We want the minimum direct gap of Cd5TeSe2S2 (I-4m2) to be 1.605 eV, give or take 0.007 eV. The setting we change is the strain along [001] under uniaxial stress. Each run is an r2SCANh calculation in the unnamed plane-wave code. The crystal structures were relaxed beforehand with a different method, PBEsol. The calculations can be done at -4.5, -3, -1.5 and 0 %. No other settings are available.

At 0 %, the first run gives 1.504 eV. The first run sat at one end of the settings, and the value was too low. There is nowhere to go but the other way. So the next run uses -1.5 %, which gives 1.554 eV.

A straight line through the last two runs reaches the target at about -3.0 %. The nearest available setting is -3 %. It gives 1.601 eV. This is close enough to the target of 1.605 eV, and we stop after three runs.

All the runs above are gathered in the next table. The order is the order in which they were run.

```
strain (%)  minimum direct gap (eV)
0                             1.504
-1.5                          1.554
-3                            1.601
```